At which biaxial strain in the (0001) plane does the maximum zone-centre phonon frequency without LO shift of MoSiC2 (P3m1) come to 764 cm⁻¹, within 3 cm⁻¹? I used PET-OMat-S calculations in UPET to find out. Only the settings 0, +0.8, +1.6 and +2.4 % are open to calculation here.

A first calculation at 0 % gives 780 cm⁻¹.

The first run was at an extreme setting and gave a value that was too high. Only settings on one side of it remain, so I continued with +0.8 %, which gives 764 cm⁻¹. That result lies close enough to the target of 764 cm⁻¹, and the search stops after two runs.